Here there are 9 magnesium vacancies, and the goal is the one whose defect formation energy comes to 6.3 eV, within 0.3 eV. Each candidate is calculated separately with PET-OMat-S+D3(BJ), using UPET.

Here is the outward shift of the neighbours for each candidate, taken from earlier calculations:

```json
[
  {"candidate": "Ca2Mg4Bi3As", "crystal structure": "P3m1", "defect": "Mg vacancy (site 1 of 4), cell of 29 atoms", "mean outward shift of neighbours (Å)": -0.14},
  {"candidate": "CaMg2I6", "crystal structure": "–", "defect": "Mg vacancy, sheet, cell of 26 atoms", "mean outward shift of neighbours (Å)": -0.10},
  {"candidate": "MgHgTe2", "crystal structure": "R3m", "defect": "Mg vacancy, cell of 27 atoms", "mean outward shift of neighbours (Å)": -0.33},
  {"candidate": "Mg3Zn2CdO6", "crystal structure": "P3m1", "defect": "Mg vacancy (site 1 of 3), cell of 35 atoms", "mean outward shift of neighbours (Å)": 0.19},
  {"candidate": "Mg2ZnCdO4", "crystal structure": "Cm", "defect": "Mg vacancy (site 2 of 2), cell of 31 atoms", "mean outward shift of neighbours (Å)": 0.36},
  {"candidate": "MgGeN2", "crystal structure": "P3m1", "defect": "Mg vacancy, cell of 35 atoms", "mean outward shift of neighbours (Å)": 0.01},
  {"candidate": "Mg2Zn3CdO6", "crystal structure": "R3", "defect": "Mg vacancy (site 2 of 2), cell of 23 atoms", "mean outward shift of neighbours (Å)": 0.18},
  {"candidate": "Li2MgPb", "crystal structure": "P6_3/mmc", "defect": "Mg vacancy, cell of 23 atoms", "mean outward shift of neighbours (Å)": -0.15},
  {"candidate": "MgF2", "crystal structure": "P4_2/mnm", "defect": "Mg vacancy, +1.5% biaxial strain in the (001) plane, cell of 23 atoms", "mean outward shift of neighbours (Å)": 0.15}
]
```

Among earlier results for magnesium vacancies, those with a larger outward shift of the neighbours mostly have a higher defect formation energy, so that is what guides the choice here. The first calculation is for the Mg vacancy in CaMg2I6, and the result is 4.6 eV. The value is too low. The next choice is therefore the Mg vacancy in MgGeN2, which has a larger outward shift of the neighbours of 0.01 Å, and its result is 6.4 eV. That settles it: this crystal is the one we were looking for.